**A wanted band gap among crystals that contain gallium**

A band gap of 1.167 eV is wanted, within 0.070 eV. The candidates are 12 crystals that contain gallium. Each is calculated in turn, with r2SCAN+D3(BJ) in GPAW.

Earlier work provides mean nearest-neighbour distance for each candidate, as listed in the following table.

\begin{tabular}{lrr}
\hline
candidate & structure & mean nearest-neighbour distance (Å) \\
\hline
GaP & wurtzite & 2.360 \\
GaBPN & P-6m2 & 1.857 \\
GaInS2 & P6\_3mc & 2.430 \\
Ga2In2SeS3 & Cm & 2.393 \\
Ga4As3P & Cm & 2.407 \\
GaSe & R-3m & 2.442 \\
GaIn2Sb2As & P3m1 & 2.630 \\
Ga3InSe3S & P3m1 & 2.470 \\
Ga2BiAs & P-4m2 & 2.551 \\
AlGaSeS & P3m1 & 2.388 \\
Ga3AsP2 & P3m1 & 2.374 \\
GaSe & C2/m & 2.453 \\
\hline
\end{tabular}

Earlier results for crystals that contain gallium show that those with a larger mean nearest-neighbour distance mostly have a smaller band gap. This is used to guide the choice.

The first choice is Ga4As3P, with a result of 1.238 eV.

The value is too high. The next candidate, GaInS2, has a larger mean nearest-neighbour distance (2.430 Å). For it, 1.487 eV is obtained.

The result for GaInS2 does not follow the rule of thumb. It is further from the target. More than the mean nearest-neighbour distance must matter. The search continues. Since the value is too high, I pick Ga3InSe3S, whose mean nearest-neighbour distance is larger at 2.470 Å. Result: 1.119 eV.

With this crystal, the search is complete after three runs.